The question was at which biaxial strain in the (001) plane the strain normal to the plane of Li3Co2NiO6 (C2/m) reached −1.2 %, within 0.1 %. It was answered with PET-OMat-S calculations in UPET. Runs were available for -1.6, -0.8, +0.8 and +1.6 %, and only for these.

The first run, at +0.8 %, gave −0.7 %. It is known that a crystal that is stretched in a plane usually gets thinner across it. With the value too high, +1.6 % was chosen next and gave −1.2 %. With this the target of −1.2 % was met within the tolerance, and the search stopped.